# Finding the biaxial strain in the (10-10) plane that gives Mg2SiO4 (P-3m1) a chosen minimum direct gap

The target is a minimum direct gap of 4.5 eV for Mg2SiO4 (P-3m1), within 0.1 eV, and the variable to adjust is the biaxial strain in the (10-10) plane. Each run was a calculation with PBEsol in the unnamed plane-wave code. Only a fixed set of settings was available for the calculations, namely -3, -1.5, 0, +1.5 and +3 %, so the answer has to be one of these.

A first run was made at 0 %, and the result is 4.7 eV. The value is above the target, but with only one result the direction is unclear, so I tried −1.5 % next, which gives 4.8 eV.

The last two runs, joined by a straight line, point to about +3.0 %. At +3 %, the closest setting to that, the value is 4.3 eV. A straight line through the last two runs reaches the target at about +1.2 %. The nearest available setting is +1.5 %, which gives 4.5 eV. The result is within the tolerance of the target, so the search finished after four runs.

The runs are set out below in the order they were done.

| strain (%) | minimum direct gap (eV) |
|---|---|
| 0 | 4.7 |
| −1.5 | 4.8 |
| 3 | 4.3 |
| 1.5 | 4.5 |